We searched 10 crystals of space group I-4m2 that contain carbon for a band gap of 1.20 eV (within 0.05 eV). The band gap of each candidate was computed in turn with PBE in VASP. We start from the mean nearest-neighbour distance values of the candidates, which earlier calculations have already provided.

```
candidate  mean nearest-neighbour distance (Å)
Ti4SeC                                    2.18
Si2C3                                     1.82
TiSi2C3                                   1.93
Ti2Mo2CN                                  2.03
Si6PbC7                                   1.93
Si6GeC7                                   1.90
Si6SnC7                                   1.92
Ta2Mo2CN                                  2.11
GeSn3C2                                   2.32
Ge4C                                      2.27
```

For crystals of space group I-4m2 that contain carbon, earlier results indicate that the band gap is mostly smaller where the mean nearest-neighbour distance is larger. We rely on this when choosing candidates. For TiSi2C3, the first candidate, we obtain 0.85 eV. To bring the result up, we pick a crystal with a smaller mean nearest-neighbour distance, namely Si2C3 (1.82 Å), and obtain 1.17 eV. The result falls within the tolerance, so this is the crystal the search was after.